For 11 films that contain rubidium, the surface energy is not yet known. The crystal that reaches 0.10 J/m², within 0.01 J/m², is located by calculating the candidates successively with PET-MAD-S 1.6 in UPET. Previous calculations have established the mean nearest-neighbour distance of all candidates. The values are collected in the table that follows.

```
candidate          crystal structure    film  mean nearest-neighbour distance (Å)
Cs2RbKS6(010)                     Cm   7.6 Å                                 2.56
RbC8(10-10)                   P6/mmm  12.9 Å                                 1.61
RbHfAgTe3(010)                P2_1/m   4.2 Å                                 2.89
Cs3RbI2Br2(10-10)               R-3m   6.0 Å                                 3.48
Cs4RbF5(010)                    C2/m   8.5 Å                                 2.79
RbLiS(100)                    P4/nmm   8.7 Å                                 2.67
RbLiSe(100)                   P4/nmm  11.4 Å                                 2.81
Rb4AuIrC4(11-20)               P-3m1  11.0 Å                                 2.09
RbNaLi2O2(100)                Pmn2_1   3.4 Å                                 2.02
Cs2RbI3(110)                  I4/mmm  15.1 Å                                 3.75
RbBr(001)                  rock salt  10.2 Å                                 3.43
```

The choice follows a trend seen in earlier results for films that contain rubidium, in which a larger mean nearest-neighbour distance mostly goes with a lower surface energy.

RbHfAgTe3(010) is calculated first and gives 0.24 J/m².

Being too high, this result points to a crystal with a larger mean nearest-neighbour distance. The choice falls on RbBr(001) (3.43 Å), which yields 0.13 J/m².

A straight line through the preceding two results points to a mean nearest-neighbour distance of about 3.58 Å. The candidate nearest this value is Cs3RbI2Br2(10-10) (3.48 Å), for which 0.20 J/m² is obtained.

The calculation for Cs3RbI2Br2(10-10) does not follow the rule of thumb, as the result moves away from the target. Other factors besides the mean nearest-neighbour distance are evidently involved, and further candidates are considered. A larger mean nearest-neighbour distance is called for, as the last value was too high. For Cs2RbI3(110), with a mean nearest-neighbour distance of 3.75 Å, the calculation gives 0.10 J/m².

With 0.10 J/m², Cs2RbI3(110) reaches the target after four runs.